# Finding a crystal with a given effective electron mass among crystals that contain oxygen

Which of 16 crystals that contain oxygen has an effective electron mass of 1.50 mₑ, within 0.05 mₑ? To find out, we calculate the effective electron mass with r2SCAN-L in VASP for one candidate after another.

We already have the minimum direct gap of every candidate from earlier calculations. These values are:

| candidate | minimum direct gap (eV) |
|---|---|
| Sc2ZnO4 (R3m) | 3.2 |
| Ti2SiGeO8 (I-4m2) | 2.8 |
| SiGeSn2O8 (I-4m2) | 2.0 |
| AsNO (I2_12_12_1) | 3.1 |
| CaZnO2 (P-4m2) | 2.0 |
| CuScO2 (R-3m) | 2.4 |
| Li3PO4 (I-42m) | 7.0 |
| MgSc2O4 (R3m) | 3.5 |
| BeO (P4_2/mnm) | 7.7 |
| LiAlC2O6 (R-3) | 5.5 |
| RbAlC2O6 (R-3) | 5.1 |
| KAlC2O6 (R-3) | 5.2 |
| SbNO (I2_12_12_1) | 1.5 |
| In2Ge2O7 (C2/m) | 2.2 |
| Li3BiO4 (I-42m) | 1.5 |
| Sc2CdO4 (R3m) | 2.4 |

We rely on a trend seen in earlier results for crystals that contain oxygen. Those with a larger minimum direct gap mostly have a larger effective electron mass.

For the first candidate, CuScO2, the effective electron mass comes out as 0.73 mₑ. Since the value falls short of the target, Sc2ZnO4 was taken next because of its larger minimum direct gap of 3.2 eV. The result is 0.83 mₑ. The value lies below the target. The next candidate, RbAlC2O6, has a larger minimum direct gap of 5.1 eV and yields 1.50 mₑ. This crystal is the one the search was for. It took three runs to find it.